The share of S replaced by Se at which InS (Pnnm) reaches the density I was after

At which share of S replaced by Se does the density of InS (Pnnm) come to 6.3 g/cm³, within 0.1 g/cm³? I tried to answer this with PBEsol calculations in GPAW. The settings available to me were limited to 0, 12.5, 50, 75 and 100 %.

My first run, at 75 %, gives 6.1 g/cm³. That is too low, and one run does not tell me which way to go, so I tried 100 % next. It gives 6.3 g/cm³. Since this is within the tolerance, there was no need for another run.